Here the goal is a mean nearest-neighbour distance of 2.85 Å for SnPb4S5 (I4/mmm), within 0.01 Å, and the setting to vary is pressure. All runs use SevenNet-0 in SevenNet. As for the grid, it covers 0, 2, 4 and 8 GPa and nothing in between, since no other settings could be run.

First try: 4 GPa, which gives 2.89 Å. So far the result is too high, and pressure usually brings the atoms closer together. That points to 8 GPa, and running it gave 2.85 Å. That matches 2.85 Å within tolerance, so the search is done.